Goal: find the pressure at which LiInO (P4_222) has a change in volume per atom of -7.273 % within 0.400 %, using PBE calculations in SIESTA. Runs are possible only at 2, 4, 6 and 8 GPa.

A first calculation at 8 GPa returns -12.512 %. A first run at the outermost setting fell short, giving a value that was too low. Settings on the opposite side are all that remain. At 6 GPa, the result is -10.059 %. A straight line through the last two runs reaches the target at about 3.7 GPa. The nearest available setting, 4 GPa, gives -7.287 %. The target of -7.273 % is met within the tolerance, and the search is complete after three runs.